## Targeting a specified volume per atom in NbW2MoS8 (P3m1) through control of pressure

The question addressed is which pressure brings the volume per atom of NbW2MoS8 (P3m1) to 16.49 Å³, within 0.05 Å³. Answers are obtained from GFN1-xTB calculations carried out in tblite 0.8.0. Calculations are available only at the following settings: 0, 1, 2 and 4 GPa.

At 1 GPa, the initial calculation yields 16.71 Å³. The result up to this point is too high. Given that pressure lowers the volume per atom, the setting 4 GPa is examined next. It gives 16.03 Å³. A straight line through the last two results reaches the target at about 2.0 GPa. The nearest available setting, 2 GPa, gives 16.46 Å³. The result lies within the tolerance, so the search is concluded.